Screening of crystals that contain scandium for a target value of formation energy

For 14 crystals that contain scandium, the task is to find one whose formation energy equals -0.99 eV/atom within 0.05 eV/atom, by calculating the formation energy of single candidates in GPAW 26.7.0 with LDA. Earlier calculations provide the mean nearest-neighbour distance for every candidate, as shown below.

| candidate | structure | mean nearest-neighbour distance (Å) |
|---|---|---|
| ScAlSe3 | P3m1 | 2.4458 |
| Sc2GeTe2Se2 | Imm2 | 2.6701 |
| Sc4NiPd3Sb4 | P-43m | 2.6320 |
| ScInO3 | P6_3/mmc | 2.0564 |
| ScIn3 | Cu3Au type | 3.1019 |
| ScB2 | P6/mmm | 2.0210 |
| ScNi2Si2 | I4/mmm | 2.3600 |
| LuMg3Sc2 | P-3m1 | 3.0505 |
| ScVSi2 | Pmn2_1 | 2.4529 |
| BaScGeH | P-6m2 | 2.4720 |
| MgScGaC2 | P-4m2 | 2.2214 |
| Sc3RhRu2 | P-3m1 | 2.7104 |
| MgScAu2 | Heusler | 2.8316 |
| ScGaN2 | P3m1 | 1.9852 |

The choice of candidates is guided by earlier results for crystals that contain scandium, in which a larger mean nearest-neighbour distance mostly goes with a higher formation energy.

1. ScGaN2 was calculated first and yielded -1.28 eV/atom.
2. Being below the target, the result points to a larger mean nearest-neighbour distance. For ScInO3 (mean nearest-neighbour distance 2.0564 Å), the calculation gave -2.84 eV/atom.
3. Against the expected trend, ScInO3 moved the value further from the target. Factors other than the mean nearest-neighbour distance therefore play a part, and the search goes on. As the last result is too low, MgScAu2, with a larger mean nearest-neighbour distance (2.8316 Å), was calculated next and gave -0.83 eV/atom.
4. Joining the last two results by a straight line, the target corresponds to a mean nearest-neighbour distance of approximately 2.7699 Å. The calculation for Sc3RhRu2, the nearest remaining candidate at 2.7104 Å, gave -0.72 eV/atom.
5. This step, with Sc3RhRu2, went the wrong way despite the rule of thumb, and the mean nearest-neighbour distance alone clearly does not settle the matter. The search is continued. To bring the value down, the search moved to a smaller mean nearest-neighbour distance: Sc4NiPd3Sb4, with 2.6320 Å, gave -1.08 eV/atom.
6. A linear estimate from the last two points places the target near a mean nearest-neighbour distance of 2.6516 Å. The closest remaining candidate is Sc2GeTe2Se2, at 2.6701 Å, which yielded -1.00 eV/atom.

This crystal reproduces -0.99 eV/atom within the tolerance and is therefore the one that was looked for.